A wanted formation energy among crystals that contain zirconium: work so far

I have 14 crystals that contain zirconium to choose from, and I want one with a formation energy of -3.73 eV/atom within 0.10 eV/atom. I compute the formation energy for one candidate at a time, with LDA in GPAW 26.7.0. Here are the known values of the mean nearest-neighbour distance for the candidates, taken from earlier calculations.

```
candidate,structure,mean nearest-neighbour distance (Å)
ZrWO5,I4mm,1.8458
ZrTiW2Si4,Pmm2,2.5682
Zr2TaC3,P-3m1,2.2584
Zr3C2,P-3m1,2.2489
ZrAlAu,half-Heusler,2.6871
ZrNbN2,I4_1/amd,2.1977
ZrNi4Sn,F-43m,2.5259
ZrTi3Si4,Pmmm,2.6065
ZrTi3Si4,Pm,2.4804
ZrAs,wurtzite,2.5795
Y4ZrHfSi2O14,Cm,1.8415
Zr5TaSi2C4,P-3m1,2.3405
ZrCo6Ge6,P6/mmm,2.4082
ZrHfAs4,Pmn2_1,2.6792
```

For crystals that contain zirconium, the formation energy is mostly higher where the mean nearest-neighbour distance is larger, according to earlier results. This guided my choice. I started with Zr3C2. Its formation energy comes out as -0.82 eV/atom. The value is above the target. I therefore chose Y4ZrHfSi2O14, with its smaller mean nearest-neighbour distance of 1.8415 Å, and got -3.66 eV/atom. This is the crystal I was looking for, so the search ends after two runs.